The goal was to identify which of 13 crystals of three elements has a mean nearest-neighbour distance of 2.72 Å to within 0.04 Å. For this purpose, the mean nearest-neighbour distance was calculated with AM05+U in VASP 6.6.1, one candidate after another. As a guide to the search, the table below lists the mean atomic mass of each candidate, which is already known.

```
candidate                  mean atomic mass (u)
Hf3TiO8 (Cmmm)                             59.3
NiHgF3 (cubic perovskite)                  63.3
Ni2AsBr (P-4m2)                            68.1
Sr3PbO4 (Pm-3m)                            66.8
Cd5Te3Se2 (I-4m2)                         110.3
ZnSiO3 (Amm2)                              28.3
ZrTiO4 (Cmmm)                              33.8
NbCu3S4 (P-43m)                            51.5
ScNiSb (half-Heusler)                      75.1
TiSi2O6 (C2)                               22.2
Li3NbS4 (P-43m)                            30.2
ZnGeO3 (Amm2)                              37.2
MgZnO2 (P4/mmm)                            30.4
```

For crystals of three elements, a higher mean atomic mass has mostly been found alongside a larger mean nearest-neighbour distance in earlier results, which informed the order in which candidates were examined.

For the first candidate, ZnGeO3, we obtain a mean nearest-neighbour distance of 1.81 Å. The value falls short of the target, and we therefore selected Cd5Te3Se2, whose mean atomic mass of 110.3 u is higher. Its calculation gives 2.73 Å. With agreement within the tolerance, this crystal is the one sought, found after two runs.